# Search for a specific maximum zone-centre phonon frequency without LO shift among crystals of space group P-4m2

The aim was to find, among 10 crystals of space group P-4m2, a crystal whose maximum zone-centre phonon frequency without LO shift is 196.4 cm⁻¹ to within 10.0 cm⁻¹. Each candidate was calculated separately using AM05 in SIESTA 5.4.2.

For each candidate, the volume per atom from earlier calculations is as follows.

```
candidate   volume per atom (Å³)
YGaP2                      25.37
NaLiHgTe2                  30.10
Al4AsP3                    21.34
Pb2SeS                     37.69
KMgScN2                    19.08
Al2SbP                     24.92
In4AsP3                    26.65
ZnCdSe2                    25.82
CdZnS2                     22.43
Rb3K3Ag2O2                 32.44
```

Earlier results for crystals of space group P-4m2 show that those with a larger volume per atom mostly have a lower maximum zone-centre phonon frequency without LO shift, and this is used to guide the choice of candidates.

For the first candidate, Rb3K3Ag2O2, the maximum zone-centre phonon frequency without LO shift comes out as 271.4 cm⁻¹. That is too high, so the next candidate should have a larger volume per atom: Pb2SeS, at 37.69 Å³. It gave 201.9 cm⁻¹. This is the crystal in question, and the search ends after two runs.